Among 10 single layers that contain oxygen, I searched for a work function of 7.252 eV within 0.100 eV, running PBE in CP2K for one candidate at a time.

Known mean nearest-neighbour distances from earlier calculations, per candidate:

```
candidate  mean nearest-neighbour distance (Å)
NbWO4                                   2.0318
Sc4CCl4O                                2.3987
NbWSO3                                  2.1028
NbSO                                    2.2342
TiClO                                   2.1540
NbW3O8                                  2.0315
CuO                                     1.9584
CdO                                     2.2472
V2CO2                                   1.9784
TaWO4                                   2.0446
```

Previous results for single layers that contain oxygen say that a larger mean nearest-neighbour distance mostly means a smaller work function, at least within this group. The search relies on that.

Starting with Sc4CCl4O, the work function comes out as 4.468 eV.

Below target, so the next candidate has a smaller mean nearest-neighbour distance: TaWO4 at 2.0446 Å. It gives 7.238 eV.

That is close enough to 7.252 eV to be within the tolerance, so this crystal is the one sought.